The search covers 16 films that contain chlorine. Sought: an electron affinity of 4.094 eV within 0.100 eV, calculated with PBEsol in VASP, one candidate per run. The crystal structures were relaxed beforehand with PBE. Band gap of each candidate, from earlier calculations:

```
candidate       crystal structure                     film  band gap (eV)
RbNaICl(110)                 P4mm                    9.7 Å           3.83
TiBrCl(100)                P4/nmm                    6.9 Å           0.41
Cs2BrCl(10-10)               R-3m                    7.4 Å           3.70
Na5I2Cl3(100)                C2/m                   18.4 Å           3.45
Tl3ICl2(11-20)              P-6m2                    9.2 Å           2.52
Rb2TeCl6(111)               Fm-3m                   18.3 Å           2.65
CsCl(110)               rock salt                    7.5 Å           3.89
CuCl(10-10)              wurtzite                   16.6 Å           0.86
Cs2TeCl6(111)               Fm-3m                   18.7 Å           2.76
Na3ICl2(10-10)              P-3m1                   11.0 Å           3.14
CuAgCl2(11-20)               P3m1                    5.9 Å           1.51
AgCl(001)               rock salt                    8.4 Å           1.04
Pb2ClOF(110)                 Cmme                    5.3 Å           2.97
LaCl3(10-10)               P6_3/m                   13.2 Å           3.74
Li5I3Cl2(110)                   –  11 Å, Cl at the surface           2.96
CsTlBrCl(110)                P4mm                   10.3 Å           3.13
```

Earlier results for films that contain chlorine show that a larger band gap mostly goes with a smaller electron affinity. This guides the choice of the next candidate. Starting with CuCl(10-10), the electron affinity comes out as 4.348 eV. A larger band gap should lower the result. Candidate AgCl(001) (1.04 eV) gives 4.603 eV. AgCl(001) does not follow the rule of thumb: its result is further from the target. Other factors besides the band gap play a part. Since the value is above the target, CuAgCl2(11-20) follows, with its larger band gap of 1.51 eV. It gives 4.121 eV. This crystal meets the target within tolerance, found after three runs. End of search.